TiN (rock salt): strain along [001] under uniaxial stress required for a given uniaxial stress

The aim was to find the strain along [001] under uniaxial stress at which the uniaxial stress of TiN (rock salt) reached 4.6 GPa, within 1.0 GPa. This was determined by calculations with PBE in CP2K. Calculations could be carried out only at -2, -1, +1 and +2 %.

The search began at +2 %, where the calculation gave 9.5 GPa. The result up to this point was too high. Because more stretching needs more tensile stress, the setting was changed to -1 %. This gave -5.5 GPa. A straight line through the last two runs reached the target at about +1.0 %. The nearest available setting, +1 %, gave 5.0 GPa. The target was reached at +1 %, where the result was 5.0 GPa. In total, three runs were made.